**Band gap among crystals that contain oxygen**

The search looked for a band gap of 2.9 eV, within 0.2 eV, among 13 crystals that contain oxygen. Each candidate was calculated in turn in SIESTA 5.4.2 at the BLYP+D3 level. The following table lists the mean nearest-neighbour distance of every candidate, as obtained in earlier calculations.

```
candidate            mean nearest-neighbour distance (Å)
Cs2Rb2Br2O (I4/mmm)                                3.025
Mg3ZnSO3 (Amm2)                                    2.188
Mg2Zn3Cd2O7 (R3m)                                  2.027
Rb2K2Br2O (I4/mmm)                                 2.975
Mg3ZnO4 (Cmmm)                                     2.113
ZnO (rock salt)                                    2.164
Si2GeO6 (C2)                                       1.663
MgZn3O4 (Pmm2)                                     2.002
ZnCdO2 (Cmmm)                                      2.050
SiO2 (rutile)                                      1.786
CaZn2CdO4 (Amm2)                                   2.057
Mg3ZnS2O2 (Cmmm)                                   2.275
SiGeSnO6 (P1)                                      1.740
```

Among crystals that contain oxygen, a larger mean nearest-neighbour distance had mostly gone with a smaller band gap in earlier results. The choice was guided by this.

For the first candidate, CaZn2CdO4, the result was 1.0 eV. The value lay below the target, so SiGeSnO6, with a smaller mean nearest-neighbour distance (1.740 Å), followed. It gave 2.5 eV. A candidate with a smaller mean nearest-neighbour distance was needed because the result was too low. Si2GeO6, with 1.663 Å, gave 4.3 eV. After three runs, the search ended without a match. The results so far and the rule that guided the search placed the mean nearest-neighbour distance of the wanted crystal between 1.663 Å and 1.740 Å, but none of the untried candidates fell in that range. The closest result was that of SiGeSnO6, at 2.5 eV.